## Screening crystals of four elements for a target effective electron mass

Which of 14 crystals of four elements has an effective electron mass of 1.472 mₑ, within 0.030 mₑ? The effective electron mass is calculated with r2SCAN+rVV10 in VASP, one candidate at a time. Relaxation of the structures had been done earlier, with r2SCAN. The candidates and their band gaps, as obtained in earlier calculations:

| candidate | structure | band gap (eV) |
|---|---|---|
| YAl2In2N5 | I-4m2 | 1.3 |
| Cd5TeSe2S2 | I-4m2 | 0.9 |
| HfSnPb2O6 | P4/mmm | 2.9 |
| ZrSiGe2O6 | Amm2 | 2.9 |
| BiSbTe2S | Cm | 0.7 |
| Li8SeS3O16 | P1 | 5.5 |
| ZrSi2GeO8 | P3m1 | 4.7 |
| LaLuAl2O6 | P4/mmm | 3.7 |
| Na2CaSiO4 | I-42m | 4.5 |
| Ba3ZrTi2O9 | Pmm2 | 2.5 |
| ZrGe3Sn2O9 | Cmmm | 2.0 |
| Ba3ZrTi2O9 | Cmmm | 2.5 |
| Ga2In4As3P3 | P3m1 | 0.4 |
| Al2GaIn2N5 | I-4m2 | 1.3 |

Earlier results for crystals of four elements show that those with a larger band gap mostly have a larger effective electron mass. This guides the choice of candidates.

The calculation for Ba3ZrTi2O9 (Cmmm), the first candidate, yields 0.683 mₑ. Below the target. Next is Li8SeS3O16, whose band gap is larger at 5.5 eV, with a result of 1.458 mₑ. That is the crystal sought. Search complete after two runs.